For CrSb2 (Pnn2), a volume per atom of 21.994 Å³ is wanted, within 0.010 Å³. The strain along [100] under uniaxial stress that gives it is found from PBEsol calculations in VASP. Runs are possible only at -1, 0, +1 and +2 %.

The starting point is −1 %. There, 21.851 Å³ is found. The present value is too low. The side to search is set by a known relation: stretching a crystal usually gives it more volume. Accordingly +1 % is used. It yields 21.999 Å³. The result is close enough to 21.994 Å³, and the search is complete. If the runs are interpolated, 21.994 Å³ is reached at about +0.93 %.